## Search among crystals of space group Pm for a given maximum zone-centre phonon frequency without LO shift

Among 11 crystals of space group Pm, the search looks for a maximum zone-centre phonon frequency without LO shift of 411.2 cm⁻¹, within 20.0 cm⁻¹. Each candidate is calculated in turn with MACE-MPA-0 in MACE 0.3.16. The volume per atom of each candidate, known from earlier calculations:

```
candidate	volume per atom (Å³)
NiPtSi	13.12
NbSi2GeO8	9.56
TaBiAs2O10	13.61
NiPd2IrGe4	15.67
Co2PdIrSi4	13.15
Zr4PtSi3	18.34
ZnCdSn2O4	16.36
TiPt7Si8	15.23
FeCo2NiB4	7.80
ZrPd3Si2Ge2	16.75
MgZn3Te2Se2	27.62
```

Guide for crystals of space group Pm, from earlier results: a larger volume per atom mostly comes with a lower maximum zone-centre phonon frequency without LO shift.

Co2PdIrSi4 is run first and yields 383.6 cm⁻¹. That is too low, so a crystal with a smaller volume per atom is next: NiPtSi, at 13.12 Å³. It gives 411.4 cm⁻¹. With this result the search is complete: this crystal meets 411.2 cm⁻¹.